Which of the crystals that contain niobium has the wanted c-axis phonon-limited resistivity at 300 K

Which of 11 crystals that contain niobium has a c-axis phonon-limited resistivity at 300 K of 12 μΩ cm, within 2 μΩ cm? We calculate the c-axis phonon-limited resistivity at 300 K one candidate at a time with r2SCAN in the unnamed code.

For each candidate, the Drude plasma energy is known from earlier calculations:

| candidate | structure | Drude plasma energy (eV) |
|---|---|---|
| Ta2NbN3 | P-62m | 3.175 |
| NbW2CN2 | P3m1 | 4.300 |
| NbVCO | P3m1 | 3.256 |
| NbMo3 | P4/mmm | 7.642 |
| TiNbC2 | R-3m | 5.926 |
| NbS | WC type | 6.125 |
| HfNbGe2 | P4/mmm | 4.361 |
| TaNb2Mo3 | P4/mmm | 7.809 |
| NbVN2 | P-6m2 | 2.881 |
| Nb2GaC | R-3m | 4.955 |
| Ta2NbMo3 | P4/mmm | 7.774 |

Earlier results for crystals that contain niobium show that a higher Drude plasma energy mostly goes with a lower c-axis phonon-limited resistivity at 300 K. This guides the choice.

1. For Ta2NbMo3, the first candidate, the c-axis phonon-limited resistivity at 300 K is 6 μΩ cm.
2. The value is below the target. We move to a lower Drude plasma energy and try NbMo3 (7.642 eV), which gives 5 μΩ cm.
3. Against the rule of thumb, NbMo3 moves away from the target. The Drude plasma energy is not all that matters. Since the result is too low, the next candidate has a lower Drude plasma energy: TiNbC2, at 5.926 eV, giving 19 μΩ cm.
4. This is too high, so we pick a crystal with a higher Drude plasma energy: NbS, at 6.125 eV. It gives 13 μΩ cm.

That matches 12 μΩ cm. The search ends after four runs.